The volume per atom of GaIn2Sb3 (Cc) is to be brought to 33.97 Å³, within 0.04 Å³, by choosing the biaxial strain in the (010) plane. The calculations use VASP with PBE. Calculations can be done at -1, -0.5, 0, +0.5 and +1 % and at no other setting.

The first value, obtained at 0 %, is 34.20 Å³. It is known that stretching a crystal usually gives it more volume. With the current value too high, the search continues at -1 %, which yields 33.76 Å³.

The last two runs, joined by a straight line, point to about -0.52 %. At -0.5 %, the nearest setting available, the result is 33.99 Å³. This is within the tolerance, and the search ends.

The table below lists every run described above, in the order in which it was made.

| strain (%) | volume per atom (Å³) |
|---|---|
| 0 | 34.20 |
| -1 | 33.76 |
| -0.5 | 33.99 |